### Worked example: the pressure at which Re (hcp) reaches a given volume per atom

Here the pressure is varied until the volume per atom of Re (hcp) lies within 0.030 Å³ of 13.936 Å³. Every run uses PET-OMAD-S and the program UPET. The calculations can be carried out only at the following settings: 0, 5, 10 and 15 GPa.

We begin at 0 GPa and obtain 14.559 Å³. Our value is too high at this stage. Since pressure lowers the volume per atom, the next setting to try is 10 GPa, and it gives 14.129 Å³. A straight line through the last two runs reaches the target at about 14.5 GPa. The nearest available setting is 15 GPa, which gives 13.944 Å³. That result is close enough to the target of 13.936 Å³, and the search ends after three runs.